Calculations with rev-vdW-DF2 in VASP 6.6.1, one candidate at a time, are used to find which of 12 crystals of space group R3m has a minimum direct gap of 0.819 eV, allowing 0.100 eV.

What earlier calculations tell us about the volume per atom of the candidates is summarised in this table.

\begin{tabular}{lr}
\hline
candidate & volume per atom (Å³) \\
\hline
Ga2AsBr & 28.27 \\
Sc2TeSe2 & 25.44 \\
YbGeBiCl & 28.73 \\
Pb3AsPO8 & 14.15 \\
ScGeBiTe4 & 30.56 \\
Sb2Te2Se & 30.62 \\
AgBiPCl & 23.54 \\
HgSnSe2 & 30.68 \\
B2SeC & 11.23 \\
WMoSeS3 & 18.52 \\
GeSnBi2Te5 & 33.06 \\
GeSnTeS & 26.32 \\
\hline
\end{tabular}

Among crystals of space group R3m, the volume per atom and the minimum direct gap tend to move in opposite directions in earlier results, so a larger volume per atom points to a smaller minimum direct gap. This helps decide where to look.

The search starts with GeSnBi2Te5, which gives 0.371 eV. The value lies below the target. A smaller volume per atom is needed, and ScGeBiTe4, with 30.56 Å³, gives 0.807 eV. This result is close enough to the target of 0.819 eV, which makes this crystal the one sought.